Finding the pressure that gives CuO (rock salt) the wanted change in volume per atom

This entry searches for the pressure at which the change in volume per atom of CuO (rock salt) is −3.520 %, allowing 0.200 %. PBEsol calculations in the unnamed code supply the values. For reference, the settings that can be run are 4, 8, 12 and 16 GPa. Values in between cannot be computed directly.

The run at 4 GPa comes out at −1.856 %.

The starting point was the extreme setting, and the value it produced was too high. Because no setting lies further out, the remaining candidates are all on one side. Running 8 GPa gives −3.529 %.

With this result inside the tolerance, the search is complete after two runs.